Finding the biaxial strain in the (001) plane that gives WSiO5 (Pm) the wanted band gap

Using HSE06@PBE in GPAW, we look for the biaxial strain in the (001) plane at which WSiO5 (Pm) reaches a band gap of 4.17 eV, allowing 0.01 eV either way. These calculations start from structures that had already been relaxed with PBEsol. The available settings are 0, +0.5, +1 and +1.5 %, and no others can be run.

We start at 0 % and get 4.32 eV. With the first run at one end of the range and its value too high, the remaining choices all lie on one side. Running +0.5 % gives 4.27 eV. A straight line through the last two runs reaches the target at about +1.50 %. The nearest available setting is +1.5 %, which gives 4.17 eV. This falls inside the tolerance, so the search is finished.

Every run from the steps above, in order:

```
strain (%)	band gap (eV)
0	4.32
0.5	4.27
1.5	4.17
```